# Selection of crystals of four elements by formation energy

The question was which of 11 crystals of four elements had a formation energy of -0.40 eV/atom, within 0.07 eV/atom. The formation energy was calculated for one candidate at a time with WC in GPAW.

Below, each candidate is listed with its mean nearest-neighbour distance, taken from earlier calculations.

| candidate | mean nearest-neighbour distance (Å) |
|---|---|
| GaBPN (P3m1) | 1.776 |
| Be3CdSe3S (R3m) | 2.239 |
| ZnGa4CdO8 (F-43m) | 2.012 |
| K2TaNbO6 (P4/mmm) | 2.155 |
| OsPbAsP (P3m1) | 2.422 |
| ZrCo6Si2Ge4 (P-6m2) | 2.406 |
| AlCuAgPt (Pmmm) | 2.643 |
| AgAu2PSe4 (I-42m) | 2.401 |
| Zr2HfTiN2 (Amm2) | 2.167 |
| AlGaPN (I2_12_12_1) | 2.054 |
| In2AgAsSe2 (I-4m2) | 2.611 |

In earlier results for crystals of four elements, those with a larger mean nearest-neighbour distance tended to have a higher formation energy. Candidates were chosen with this in mind. The search began with AlGaPN, which gave -0.60 eV/atom. To raise the value, K2TaNbO6 was calculated next, its mean nearest-neighbour distance being 2.155 Å and thus larger. The result was -2.67 eV/atom. For K2TaNbO6, the result departed from the target in spite of its mean nearest-neighbour distance, so the rule of thumb did not fully hold. Since the value fell short of the target, the next candidate was AlCuAgPt, with a larger mean nearest-neighbour distance of 2.643 Å. Its result was -0.38 eV/atom. This was the crystal sought, and the search ended after three runs.